HfO2 (fluorite): pressure required for a given band gap

Calculations with HSE06 in VASP 6.6.1 are used to find the pressure at which the band gap of HfO2 (fluorite) equals 5.555 eV to within 0.007 eV. Relaxation of the structures had been done separately with PBE. Calculations are restricted to the settings 0, 4, 8 and 12 GPa.

Starting at 0 GPa, the result is 5.421 eV.

Setting 4 GPa was chosen next. The first run, at the end of the available range, had given a value below the target, which leaves only settings on one side. The run with 4 GPa gives 5.470 eV.

The last two runs, joined by a straight line, point to roughly 10.9 GPa. Run at 12 GPa: 5.559 eV.

That meets the target of 5.555 eV within the set tolerance, so no further runs are needed.